# Ru (hcp): choosing the biaxial strain in the (0001) plane to reach a given volume per atom

At what biaxial strain in the (0001) plane does the volume per atom of Ru (hcp) come to 13.37 Å³, within 0.03 Å³? Calculations with HSE06 in VASP provide the answer. Only a fixed set of settings could be run, namely -1.6, -0.8, 0, +0.8 and +1.6 %.

The starting point was -0.8 %, where the value came out as 13.05 Å³. It is known that stretching a crystal usually gives it more volume. Because the current value was too low, this pointed to +0.8 % as the next setting, and the run there gave 13.37 Å³. The result meets the target of 13.37 Å³ within the tolerance, which ended the search after two runs.